Search among crystals that contain gallium for a wanted shear modulus

Calculations with MACE-MPA-0 in MACE were run one candidate at a time to find which of 10 crystals that contain gallium had a shear modulus of 25.4 GPa, within 2.0 GPa. Before the search began, we collected the mean nearest-neighbour distance of each candidate from earlier calculations, as shown in the table.

<table>
<tr><th>candidate</th><th>structure</th><th>mean nearest-neighbour distance (Å)</th></tr>
<tr><td>LiGaTe2</td><td>R3m</td><td>2.63</td></tr>
<tr><td>AlGaIn2Sb4</td><td>R3m</td><td>2.74</td></tr>
<tr><td>Ga2CuAgO4</td><td>P-6m2</td><td>1.98</td></tr>
<tr><td>GaAlSb2</td><td>P3m1</td><td>2.69</td></tr>
<tr><td>GaIn3Sb2P2</td><td>Amm2</td><td>2.60</td></tr>
<tr><td>Al2GaIn3As6</td><td>P-4m2</td><td>2.54</td></tr>
<tr><td>Ga2Ge2O7</td><td>Fd-3m</td><td>1.93</td></tr>
<tr><td>Sc3GaIn2N6</td><td>C2/m</td><td>2.22</td></tr>
<tr><td>Ga2In2Sb3As</td><td>Pm</td><td>2.67</td></tr>
<tr><td>Sc3Zn2GaO8</td><td>R-3m</td><td>2.05</td></tr>
</table>

We used a trend seen in earlier results for crystals that contain gallium: a larger mean nearest-neighbour distance mostly went with a lower shear modulus.

1. We started with Sc3GaIn2N6, which gave 110.2 GPa.
2. That was too high, so a crystal with a larger mean nearest-neighbour distance came next: AlGaIn2Sb4, whose mean nearest-neighbour distance was 2.74 Å. It gave 20.4 GPa.
3. The last two results, joined by a straight line, suggested a mean nearest-neighbour distance of about 2.71 Å. The next run was therefore for GaAlSb2, at 2.69 Å, and gave 25.7 GPa.

That result matched 25.4 GPa within the tolerance, so the search stopped after three runs.